Using PBE+D3(BJ) in GPAW, I searched 8 crystals of space group Cm for a volume per atom of 12.40 Å³, within 0.30 Å³, one calculation at a time. For every candidate, the mean atomic mass is already known:

| candidate | mean atomic mass (u) |
|---|---|
| SiGe5P6 | 48.1 |
| Nb2PdSe3S3 | 69.5 |
| InB5PN5 | 22.5 |
| Sn2Se3S | 84.4 |
| In4TeSe2S | 97.1 |
| GePbAs2 | 107.4 |
| Mo2TeS3 | 69.3 |
| Ga4Te3Se3 | 89.9 |

Earlier results offer a useful hint for crystals of space group Cm. Those with a higher mean atomic mass mostly also have a larger volume per atom, so I chose with that in mind.

The first candidate is Mo2TeS3, and its volume per atom comes out as 18.97 Å³. That is too high, so next comes a crystal with a lower mean atomic mass: InB5PN5, with 22.5 u. It gives 12.39 Å³. With this, the search is over: this crystal is the one I was after.